It was to be determined at which pressure the band gap of BaSeO4 (F-43m) comes to 3.68 eV within 0.01 eV. Calculations were performed with ABINIT at the RPBE level. The calculations were based on structures relaxed in advance with PBEsol. Calculations can be performed only at the following settings: 0, 2.5, 5, 7.5 and 10 GPa.

The first run, at 0 GPa, gave 3.62 eV.

A value below the target was obtained in the first run, which used a setting at one end of the range. The search is therefore continued on the one remaining side, with 2.5 GPa. The result is 3.68 eV.

The tolerance is met, and the search is concluded with two runs in total.